For SrZrHfSnO6 (R3m), the question is which biaxial strain in the (0001) plane brings the mean nearest-neighbour distance to 2.1257 Å, within 0.0005 Å. Runs with PBE in VASP settle it. We are restricted to the settings -1.5, -1, -0.5 and 0 %, since these are the only ones for which calculations can be run.

We begin at −1.5 % and obtain 2.1189 Å.

It helps here to recall that stretching a crystal usually moves its atoms apart. The value obtained so far is too low, so the next run uses −1 %, on the side this indicates, and yields 2.1222 Å.

A straight line through the last two runs reaches the target at about −0.47 %. The nearest setting available is −0.5 %, which gives 2.1256 Å.

So −0.5 % is the setting we sought: it gives 2.1256 Å, close enough to 2.1257 Å.